To find the pressure that gives Ba2LaTaO6 (C2/m) a lattice parameter a of 10.395 Å within 0.010 Å, I ran PET-MAD-S 1.6 calculations in UPET. We can only run the calculations at 0, 2.5, 5 and 10 GPa.

The first setting is 2.5 GPa. The result is 10.463 Å. The value so far is too high. Since pressure usually shortens the lattice parameters, the next run was 10 GPa, which gave 10.280 Å.

From a straight line through the last two points, the target falls at about 5.3 GPa. At 5 GPa, the nearest setting, the result is 10.399 Å. That is within the tolerance of the target, so the search ends here.